This search covers 12 crystals of space group F-43m. The target density is 3.811 g/cm³, within 0.300 g/cm³. Candidates are calculated one after the other with CHGNet 0.3.0 in the chgnet package.

The mean atomic mass is already known for each candidate:

| candidate | mean atomic mass (u) |
|---|---|
| FeCoAgPb | 107 |
| Li2InPd | 59 |
| CdCo4CuO8 | 39 |
| Mg4TiSnO8 | 28 |
| InFeAgPd | 96 |
| TaVCo4 | 78 |
| CaNbFePbO6 | 49 |
| NaLaTaRuO6 | 54 |
| MgZnAl4O8 | 23 |
| AlNi2Ag | 63 |
| TiVBe4 | 22 |
| SrFeSnBiO6 | 57 |

Earlier results for crystals of space group F-43m show a trend. Those with a higher mean atomic mass mostly have a higher density. This guides the choice of candidates.

Run 1 is for CaNbFePbO6. It gives 6.337 g/cm³. Too high. So the next candidate has a lower mean atomic mass. This is TiVBe4, at 22 u. Result: 3.606 g/cm³. This is the crystal we were looking for. No further candidate is needed.